We search 12 crystals that contain tellurium for a band gap of 3.1 eV, allowing 0.1 eV either way. One candidate at a time, the band gap is calculated with HSE06 in PySCF 2.15.1. All calculations start from crystal structures relaxed with PBEsol. We already know the mean atomic mass of all candidates, as the following table shows.

| candidate | structure | mean atomic mass (u) |
|---|---|---|
| Ca2TeSe | P4/mmm | 72 |
| Zn2Pb2Te3S | Pm | 120 |
| HgCdTe2 | R3m | 142 |
| InCuTe2 | I-42d | 108 |
| Zn2CdTe3 | P3m1 | 104 |
| BiSbTe2Se2 | Cm | 124 |
| Cd4TeSeS2 | P3m1 | 90 |
| K2Te | antifluorite | 69 |
| AlCuTe2 | I-42d | 86 |
| Cd2HgTe2Se | P3m1 | 127 |
| HgTe | zinc blende | 164 |
| NaLiTe | P4/nmm | 53 |

We can use what earlier results tell us about crystals that contain tellurium. In these, the ones with a higher mean atomic mass mostly have a smaller band gap, and this steers the search.

The first candidate is Zn2CdTe3, and its band gap comes out at 1.7 eV.

We are too low, which points to a crystal with a lower mean atomic mass. With 69 u, K2Te fits, and it gives 2.9 eV.

The result is below the target. We therefore move to a lower mean atomic mass and try NaLiTe (53 u), which gives 3.1 eV.

This crystal matches the target of 3.1 eV, so the search ends after three runs.